A value of the biaxial strain in the (10-10) plane is sought for which Ga2AsN (P3m1) has a strain normal to the plane of -0.34 %, within 0.08 %. The strain normal to the plane is calculated with PBE using VASP. Runs are limited to the following settings: -1, -0.5, +0.5 and +1 %.

The first run, at -0.5 %, gives 0.42 %.

A value that is too high has been obtained up to this point. Given that a crystal that is stretched in a plane usually gets thinner across it, the next run is made at +0.5 %. The result is -0.39 %. The target of -0.34 % is thus reached within the tolerance, and the search ends here.